The search covered 13 crystals of space group R3m, and the aim was a volume per atom of 27.5 Å³, within 0.7 Å³. The volume per atom was obtained for each candidate in turn with PBE in VASP. Already known for all candidates was the mean atomic mass, as shown in the following table.

\begin{tabular}{lr}
\hline
candidate & mean atomic mass (u) \\
\hline
NaCNO & 16 \\
Y4Fe9Ge5 & 68 \\
RbLiTa2O6 & 55 \\
MoSiC2 & 37 \\
AlAuAsI & 106 \\
KLiICl & 52 \\
Si7Ge2Sn & 46 \\
Zn4GeO5 & 41 \\
GaAuSeS & 94 \\
LuYBiSb & 149 \\
AlSbAsN & 59 \\
In6BAs7 & 87 \\
Zn5Te4S & 87 \\
\hline
\end{tabular}

Previous results had indicated that, among crystals of space group R3m, a higher mean atomic mass usually meant a larger volume per atom, and candidates were chosen with this in view.

Starting with NaCNO, the calculation gave 14.9 Å³.

This was too low, so a crystal with a higher mean atomic mass was taken next: In6BAs7, whose mean atomic mass was 87 u. It gave 27.5 Å³.

This crystal matched the target, and the search was complete after two runs.